Aim: find the pressure at which Si2GeCO8 (P3) has an effective hole mass of 1.891 mₑ, within 0.010 mₑ. Calculations with r2SCAN in VASP 6.6.1. Geometries come from an earlier relaxation with PBE. Only the following settings are open for runs: 0, 5, 10 and 15 GPa.

Starting at 0 GPa, the result is 1.991 mₑ. The starting setting was the end of the available range, and its value was too high. The search can move in one direction only. Next: 10 GPa, giving 1.795 mₑ. Straight-line estimate: 5.1 GPa. Next run at the nearest available setting, 5 GPa. Result 1.893 mₑ. That meets the target 1.891 mₑ within tolerance. Search stopped after three runs.

All runs described above are listed below in the order they were made.

| pressure (GPa) | hole mass (mₑ) |
|---|---|
| 0 | 1.991 |
| 10 | 1.795 |
| 5 | 1.893 |